BaAl2SnO6 (P4/mmm): the pressure is sought at which the mean nearest-neighbour distance equals 1.9821 Å within 0.0020 Å. Runs use r2SCAN in VASP. The available settings are limited to 0, 4, 8 and 12 GPa.

At 12 GPa the result is 1.9708 Å. The value is too low. Since pressure usually brings the atoms closer together, the next setting is 4 GPa, which gives 1.9928 Å. By a linear estimate the target lies at about 7.9 GPa. The next run is at the nearest available setting, 8 GPa: 1.9814 Å. The target was 1.9821 Å. This result is within tolerance, and the search stops here.